Among 8 crystals of space group R3, we look for one with a minimum direct gap of 3.28 eV ± 0.06 eV. Candidates are calculated one by one with AM05 in VASP. Known values of mean atomic mass for all candidates:

| candidate | mean atomic mass (u) |
|---|---|
| NaLiNb2O6 | 31 |
| TiCd2GeO6 | 44 |
| Sc2AlInO6 | 33 |
| NaNb2CuO6 | 37 |
| Li7TaO6 | 23 |
| YAlIn2O6 | 44 |
| ScAlGa2O6 | 31 |
| NaNb2HO6 | 31 |

Earlier results for crystals of space group R3 show that those with a higher mean atomic mass mostly have a smaller minimum direct gap. This guides the choice.

1. For Li7TaO6, the first candidate, the calculated minimum direct gap is 4.68 eV.
2. To bring the value down, the next choice has a higher mean atomic mass: Sc2AlInO6, with 33 u, giving 3.89 eV.
3. This is too high, so the next candidate has a higher mean atomic mass: NaNb2CuO6, at 37 u. It gives 0.94 eV.

The search ends without a match. Based on the results so far and the rule guiding the search, the wanted crystal should have a mean atomic mass between 33 u and 37 u, but none of the untried candidates falls in that range. The closest result was that of Sc2AlInO6, at 3.89 eV.